## Which biaxial strain in the (010) plane brings Al6Ni5Pd (C2/m) to the wanted in-plane stress

At which biaxial strain in the (010) plane does Al6Ni5Pd (C2/m) reach an in-plane stress of -1.01 GPa, within 0.30 GPa? I worked this out with PBEsol calculations in VASP 6.6.1. For the setting itself, the options are limited to -1.5, -0.75, +0.75 and +1.5 %.

First I tried -1.5 % and got -2.22 GPa. With the current value too low, and given that more stretching needs more tensile stress, the sensible next step was +0.75 %. It produced 1.17 GPa. A straight line through the last two runs reaches the target at about -0.70 %. The nearest setting available is -0.75 %, which gave -1.06 GPa. That was close enough, so the search ended after three runs.